KNbO3 (R3m): finding the biaxial strain in the (10-10) plane for a given in-plane stress

Problem: at which biaxial strain in the (10-10) plane does the in-plane stress of KNbO3 (R3m) reach −5.497 GPa, to within 0.500 GPa? This is answered by calculations with PBEsol in VASP 6.6.1. Calculations can only be run at the following settings: -2, -1, +1 and +2 %.

Starting at +2 %, the calculation gives 3.815 GPa.
The value so far is too high. Since more stretching needs more tensile stress, the next setting to try is +1 %, which gives 1.925 GPa.
Linearly, the target would lie at about −2.9 %. The closest setting available is −2 %. It gives −5.492 GPa.
That is close enough to the target, so we stop here.